Finding the shear strain between [0001] and [1-100] that gives FePt (R-3m) a target mean nearest-neighbour distance

Target: a mean nearest-neighbour distance of 2.660 Å ± 0.001 Å for FePt (R-3m). The setting varied is shear strain between [0001] and [1-100], and each run is a SevenNet-l3i5 calculation in SevenNet 0.13.0. The available settings are limited to 0, +1.5, +3 and +4.5 %.

The search begins at 0 %, which yields 2.670 Å.

The first run used a setting at one end of the available range, and its value was too high. Only settings on one side therefore remain, and the next is +1.5 %, which gives 2.660 Å.

At +1.5 %, with 2.660 Å, the target of 2.660 Å is met. The search took two runs.